## Search for the strain along [0001] under uniaxial stress that yields a target band gap in LiTaO3 (R3c)

This search addresses the strain along [0001] under uniaxial stress at which LiTaO3 (R3c) attains a band gap of 3.68 eV (tolerance 0.01 eV), using VASP at the PBEsol level. The accessible settings were limited to -1.6, -0.8, 0, +0.8 and +1.6 %, and no intermediate values were considered.

The search is started at 0 %, where 3.70 eV is obtained. This exceeds the target, and with only one run available the direction of change is unknown. A run at +1.6 % gives 3.66 eV. A straight line through the last two runs reaches the target at about +0.80 %. The nearest available setting, +0.8 %, gives 3.68 eV. The tolerance is therefore satisfied, and the search was completed after three runs.